We looked for a crystal with an electron affinity of 3.680 eV, within 0.100 eV, among 12 films with (100) faces that contain nitrogen. Each candidate was calculated in turn with LDA in CP2K. The calculations started from structures that had already been relaxed with PBEsol. The band gap of each candidate was known from earlier calculations and is listed in the following table.

| candidate | crystal structure | film | band gap (eV) |
|---|---|---|---|
| Zn2GaPN4(100) | I-4 | 4.5 Å | 0.7 |
| Al2Ga2P2NCl3(100) | – | 10 Å, N at the surface | 2.0 |
| GaAlN2(100) | Pmn2_1 | 9.4 Å | 2.4 |
| Sc3AlN4(100) | I4/mmm | 11.0 Å | 0.3 |
| AlIn2N3(100) | Cmc2_1 | 15.3 Å | 0.9 |
| AlGaInN3(100) | C2/m | 22.5 Å | 0.2 |
| InAlN2(100) | Pmn2_1 | 6.6 Å | 1.3 |
| Mg2SiSnN4(100) | I-4 | 9.4 Å | 0.2 |
| Sc2AlN3(100) | Cmc2_1 | 16.0 Å | 0.9 |
| NaN3(100) | C2/m | 11.8 Å | 4.0 |
| Sc2Al2InN5(100) | C2/m | 8.8 Å | 0.2 |
| SiGeN2O(100) | P2_1 | 9.6 Å | 2.9 |

Previous results had indicated that, among films with (100) faces that contain nitrogen, a larger band gap usually meant a smaller electron affinity, and candidates were chosen with this in view. A first calculation, for NaN3(100), gave an electron affinity of 1.757 eV. As the value was below the target, GaAlN2(100) was calculated next, having a smaller band gap, 2.4 eV. It gave 3.728 eV. This result met the target of 3.680 eV within the tolerance, so the crystal sought had been identified after two runs.